Search over pressure for a chosen lattice parameter b of ZrTiTa2Si4 (Pmmm)

This entry records a search over pressure for ZrTiTa2Si4 (Pmmm). The target is a lattice parameter b of 4.4850 Å, within 0.0040 Å, and each run is a PBEsol calculation in VASP 6.6.1. The available runs cover 0, 1.5, 3, 4.5 and 6 GPa and nothing in between.

At 0 GPa the result is 4.5757 Å. With the value too high, I used what is known from physics: pressure usually shortens the lattice parameters. That pointed me to 3 GPa, and the run gave 4.5294 Å. A linear estimate gives about 5.9 GPa. The nearest available setting is 6 GPa, and there the value is 4.4864 Å. That is within the tolerance, so I ended the search here after three runs.